## Crystals of space group P-43m: locating a target volume per atom

The task is to find a crystal with a volume per atom of 27.904 Å³, within 0.800 Å³, among 10 crystals of space group P-43m. The volume per atom of each candidate is computed separately with PET-OMat-S in UPET.

The candidates and their known mean atomic masses:

| candidate | mean atomic mass (u) |
|---|---|
| Li3VS4 | 25 |
| Mg3Ag2S4 | 46 |
| Fe4N | 47 |
| Ag3AuCl4 | 83 |
| Co4N | 50 |
| Cd4TeSe3 | 102 |
| Mg3Cd3As4 | 71 |
| AlB3P4 | 23 |
| Mg3Ag2Te4 | 89 |
| Mg3Ag2Se4 | 67 |

The choice is guided by a trend seen in earlier results for crystals of space group P-43m: a higher mean atomic mass mostly comes with a larger volume per atom. A first calculation, for Li3VS4, yields a volume per atom of 26.503 Å³. The result falls short of the target. We therefore choose Mg3Ag2S4, whose mean atomic mass is higher (46 u), and obtain 22.711 Å³. This departs from the rule of thumb, since the result for Mg3Ag2S4 moved away from the target. The mean atomic mass is not all that counts. The search continues. Since the value is too low, Mg3Ag2Se4 follows, its mean atomic mass being higher at 67 u. It yields 25.906 Å³. The line through the two most recent results reaches the target near a mean atomic mass of 80 u. We take Ag3AuCl4 (83 u) and obtain 27.589 Å³. Since this agrees with the target 27.904 Å³, the crystal sought has been found.